The task is to find the biaxial strain in the (0001) plane at which Sc3GaO6 (R3) has a density of 4.591 g/cm³, within 0.009 g/cm³. The runs use PBEsol in VASP 6.6.1. Results can be obtained for -2, -1, 0, +1 and +2 %, and for no other settings.

Run one is made at +2 % and gives 4.400 g/cm³. Next step: +1 %, chosen because the value is too low and stretching a crystal usually lowers its density. This run gives 4.447 g/cm³. From the last two runs, a linear estimate gives about −2.1 %. Of the settings available, −2 % is nearest: 4.590 g/cm³. This meets the target: −2 % gives 4.590 g/cm³, after three runs.